Identification of a crystal with a target gap between filled and empty levels among carbon-doped crystals that contain nitrogen

Among 13 carbon-doped crystals that contain nitrogen, one is to be found whose gap between filled and empty levels equals 1.168 eV within a tolerance of 0.050 eV. The candidates are calculated one after another, with r2SCAN+rVV10 in the unnamed plane-wave code. The table below lists the distance to the site's neighbours of the candidates, taken from earlier calculations.

| candidate | crystal structure | defect | mean distance to neighbours (Å) |
|---|---|---|---|
| CdSiN2 | Pna2_1 | C-doped, cell of 32 atoms | 1.8364 |
| Si3N4 | P6_3/m | C-doped, cell of 42 atoms | 1.8080 |
| Sc3Ga2InN6 | Cm | C-doped, cell of 24 atoms | 2.2353 |
| BN | R3m | C-doped, cell of 64 atoms | 1.5063 |
| GaAlN2 | P3m1 | C-doped, cell of 48 atoms | 1.9485 |
| Sc2InN3 | P-3m1 | C-doped, cell of 24 atoms | 2.2866 |
| AlGa5P3N3 | P3m1 | C-doped, cell of 48 atoms | 2.0172 |
| Li2MnN2 | P-3m1 | C-doped, cell of 45 atoms | 2.0082 |
| Sc2AlN3 | P4/mmm | C-doped, cell of 48 atoms | 2.1828 |
| Si5GeN8 | Pm | C-doped, cell of 42 atoms | 1.8222 |
| GaIn3AsN3 | Cm | C-doped, +1% biaxial strain in the (11-20) plane, cell of 32 atoms | 2.1486 |
| Si2Ge3SnN8 | Pm | C-doped, cell of 28 atoms | 1.8891 |
| ScAlIn3N5 | R3m | C-doped, cell of 30 atoms | 2.1521 |

Among carbon-doped crystals that contain nitrogen, a larger distance to the site's neighbours has mostly been found to go with a smaller gap between filled and empty levels. The choice of candidates is guided accordingly.

For C-doped CdSiN2, taken first, the gap between filled and empty levels comes out as 0.537 eV.

This is too low, so a crystal with a smaller distance to the site's neighbours is taken next: C-doped BN, whose distance to the site's neighbours is 1.5063 Å. It gives 1.162 eV.

This crystal is therefore the one sought, and the search is ended.